This search runs through 13 crystals of three elements to find a maximum zone-centre phonon frequency without LO shift of 127 cm⁻¹, allowing 30 cm⁻¹. Calculations with PBE in Quantum ESPRESSO 7.5 are done for one crystal at a time. Earlier calculations provide the following volume per atom for the candidates.

| candidate | volume per atom (Å³) |
|---|---|
| Al3BAs4 (P-43m) | 20.967 |
| KNbO3 (Amm2) | 13.415 |
| Al2PN (R3m) | 15.332 |
| Cs5ICl4 (P4/mmm) | 45.955 |
| Zn2TeSe (P-4m2) | 26.504 |
| YAlO3 (cubic perovskite) | 10.272 |
| Li2NbF6 (P-31m) | 11.302 |
| MgSiN2 (I-42d) | 10.818 |
| HfTiO4 (P-4m2) | 10.700 |
| ZnHg2Te3 (C2) | 31.591 |
| Cd6Te5Se (P31m) | 35.276 |
| NaHO (P2_1/m) | 11.404 |
| MgHgS2 (R3m) | 24.952 |

The choice is guided by earlier results for crystals of three elements. In these, a larger volume per atom mostly accompanies a lower maximum zone-centre phonon frequency without LO shift.

Starting with Al2PN, the result is 628 cm⁻¹. This is too high, so a crystal with a larger volume per atom is next: MgHgS2, with 24.952 Å³. It gives 316 cm⁻¹. By a linear estimate from the last two results, the target corresponds to a volume per atom near 30.780 Å³. ZnHg2Te3, with 31.591 Å³, is the closest remaining candidate and gives 186 cm⁻¹. A straight line through the two most recent points reaches the target at a volume per atom of roughly 34.604 Å³. The nearest candidate left is Cd6Te5Se, at 35.276 Å³, and its result is 161 cm⁻¹. The value lies above the target. Next comes Cs5ICl4, which has a larger volume per atom, namely 45.955 Å³, and gives 139 cm⁻¹. The target was 127 cm⁻¹. This crystal meets it within the tolerance, so the search stops here.